Finding the biaxial strain in the (001) plane at which GaInAs2 (P-4m2) reaches a set band gap

Question: at which biaxial strain in the (001) plane does the band gap of GaInAs2 (P-4m2) reach 0.300 eV, within 0.004 eV? I answer it with r2SCAN calculations in VASP 6.6.1. My calculations are restricted to -1, -0.5, 0, +0.5 and +1 %, so the answer has to come from those runs.

I start at 0 %, which gives 0.290 eV. Too low. With a single run I cannot tell the direction, so I make a second run at +0.5 %, which gives 0.272 eV.

From a straight line through the last two runs the target should lie at about -0.28 %. At -0.5 %, the closest I can use, I get 0.308 eV. Search finished with no setting inside the tolerance. -0.5 % and 0 % sit next to each other and their results enclose 0.300 eV. The better of the two is -0.5 %, giving 0.308 eV. A straight line through both results crosses 0.300 eV at about -0.28 %.